### A search over biaxial strain in its plane for a chosen density of states near the Fermi level of TaSeS (single layer)

To find the biaxial strain in its plane at which TaSeS (single layer) had a density of states near the Fermi level of 0.81 states/eV per atom, within 0.01 states/eV per atom, a series of r2SCAN calculations was run in GPAW. Runs were possible at 0, +1, +2 and +4 % and at no intermediate or further settings.

The first run, at 0 %, gave 0.77 states/eV per atom.

Since the first run was at the limit of the range and gave too low a value, every remaining candidate lay on one side of it. The following run used +2 % and returned 0.81 states/eV per atom. The search was therefore finished, having reached 0.81 states/eV per atom within the tolerance.